Calculations in the unnamed code with PBEsol give the mean nearest-neighbour distance of one candidate at a time. The search covers 14 crystals that contain silver. The target is 1.3178 Å, within 0.0300 Å. We already have the mean atomic mass for all candidates:

| candidate | structure | mean atomic mass (u) |
|---|---|---|
| AlAg | Pmmn | 67.4 |
| CuAg | Pmmn | 85.7 |
| GaCu4Ag2Sn | Amm2 | 82.3 |
| AlAg2 | Cmcm | 80.9 |
| K2Ag8Te3Se3 | Pmm2 | 97.6 |
| Mn6AlAgC2 | P4/mmm | 48.9 |
| NiAg5Sn2 | Pm | 104.4 |
| BeAg2SnSe4 | I-4 | 82.4 |
| GaAg3 | P-3m1 | 98.3 |
| AgC2N3 | Cmcm | 29.0 |
| InCd2AgSe4 | I-42m | 95.4 |
| Zn2AgAu | Heusler | 108.9 |
| CdAg2Au | P-3m1 | 131.3 |
| Cu2AgIr | P3m1 | 106.8 |

Earlier results for crystals that contain silver show a trend. Those with a higher mean atomic mass mostly have a larger mean nearest-neighbour distance. This guides the choice.

1. Candidate one is InCd2AgSe4. Its calculated mean nearest-neighbour distance is 2.6114 Å.
2. Too high. We move to a lower mean atomic mass and pick AgC2N3 (29.0 u). The result is 1.3275 Å.

Close enough. This is the crystal with a result near 1.3178 Å, and no more candidates are needed.